For TiSi2C3 (P3m1) we seek the biaxial strain in the (0001) plane that brings its minimum direct gap to 1.079 eV, allowing a tolerance of 0.010 eV. The calculations are run with PBEsol in VASP 6.6.1. It should be borne in mind that the computations are limited to -4.5, -3, -1.5 and 0 %.

The opening run is made at 0 %, and it returns 1.165 eV.

The opening run, at an extreme setting, gave too high a value. That leaves settings on a single side. Next is -3 %, with a result of 0.996 eV.

A straight line through the last two runs reaches the target at about -1.5 %. The nearest available setting is -1.5 %, which gives 1.073 eV.

That result is close enough to the target of 1.079 eV, and the search ends after three runs.